### Finding a target bulk modulus among crystals that contain oxygen

We search 13 crystals that contain oxygen for a bulk modulus of 233 GPa within 8 GPa, running PET-OMAD-S in UPET for one candidate after another. Known values of volume per atom from earlier calculations are collected here for all candidates.

| candidate | structure | volume per atom (Å³) |
|---|---|---|
| NbVO5 | Cc | 11.2 |
| TiO | NiAs type | 9.3 |
| BaO2 | I4/mmm | 16.2 |
| LiInO2 | I4_1/amd | 10.9 |
| MgZn2O3 | P3m1 | 11.8 |
| BaSrZr2O6 | P4/mmm | 14.3 |
| Mg3ZnO4 | P4/mmm | 9.5 |
| SiO2 | Pa-3 | 7.4 |
| WMoSn2O10 | Pm | 15.9 |
| Nb2PNO | P2/m | 17.2 |
| NbW3O8 | P2/m | 11.1 |
| HgAs2O6 | P-31m | 11.7 |
| HfSO | P2_13 | 14.9 |

Among crystals that contain oxygen, a larger volume per atom has mostly gone with a lower bulk modulus in earlier results. The search uses this to pick candidates.

Starting with WMoSn2O10, we obtain a bulk modulus of 28 GPa. Too low. The next candidate, SiO2, has a smaller volume per atom of 7.4 Å³ and gives 330 GPa. A linear estimate from the last two results points to a volume per atom near 10.1 Å³. The closest remaining candidate is Mg3ZnO4, at 9.5 Å³, with a result of 172 GPa. A straight line through the two latest results suggests a volume per atom of about 8.7 Å³. The next run is for TiO, at 9.3 Å³, and gives 235 GPa. This is the crystal the search was looking for.